Searching crystals that contain aluminium for a given volume per atom

The task is to find, among 11 crystals that contain aluminium, a crystal whose volume per atom is 15.6 Å³ within 0.6 Å³. I run PBE+D3(BJ) in VASP 6.6.1 for one candidate after another. For each candidate I already have the mean atomic mass, shown in the table below.

```
candidate	structure	mean atomic mass (u)
AlGa3Sb4	P-43m	90.4
AlAgO2	P4/mmm	41.7
AlB3N4	P-4m2	14.4
GaAlP2	P3m1	39.7
AlCuNCl	R3m	35.0
AlCuSeO	Pmm2	46.4
Al6Te2Se3S	Cm	57.2
Al2SbP	R3m	51.7
AlAgCl4	C2/m	46.1
AlAuBr4	R-3m	90.6
AlIn4SbP4	I-4	73.2
```

For crystals that contain aluminium, a higher mean atomic mass has mostly gone with a larger volume per atom in earlier results, and this guides my choice.

I start with GaAlP2. The calculation gives 20.2 Å³.

This is too high, so I take a crystal with a lower mean atomic mass next: AlB3N4, whose mean atomic mass is 14.4 u. It gives 6.9 Å³.

The last two results, joined by a straight line, point to a mean atomic mass of about 30.9 u. I pick AlCuNCl, the nearest remaining candidate with 35.0 u, which gives 15.6 Å³.

I have found my crystal. AlCuNCl comes to 15.6 Å³, after three runs in total.